Which of 14 crystals of three elements reaches a minimum direct gap of 5.53 eV, to within 0.20 eV? Candidates are calculated in turn with HSE06+D3(BJ) in VASP. All structures were first relaxed with LDA and then used for these calculations. The search can draw on the mean atomic mass, which is known for every candidate:

```
candidate          mean atomic mass (u)
InAlN2 (Cm)                        42.5
Cd2TeS (P3m1)                      96.1
Cd8SeS7 (P3m1)                     75.2
NaLi2As (Heusler)                  27.9
Zn2TeS (P3m1)                      72.6
Mg2TeS (P3m1)                      52.1
SrAgAs (P6_3/mmc)                  90.1
Cd2TeSe (P3m1)                    107.8
Si2GeN4 (Pm)                       26.4
Mg4Te3Se (P-43m)                   69.9
Pb4Te3Se (P-43m)                  161.3
InAlSb2 (P-4m2)                    96.3
MgSiN2 (Pna2_1)                    20.1
Cd4Te3Se (P-43m)                  113.9
```

Within crystals of three elements, those with a higher mean atomic mass have mostly shown a smaller minimum direct gap in earlier results, and the selection follows this rule.

The first candidate is Zn2TeS, with a minimum direct gap of 1.34 eV. A value that is too low calls for a lower mean atomic mass, so MgSiN2, whose mean atomic mass is 20.1 u, is calculated next, giving 6.17 eV. Following a straight line through the two latest results, the target lies at a mean atomic mass near 27.1 u, so Si2GeN4 (26.4 u), the nearest remaining candidate, is tried and gives 5.50 eV. This is the crystal sought, and the search ends.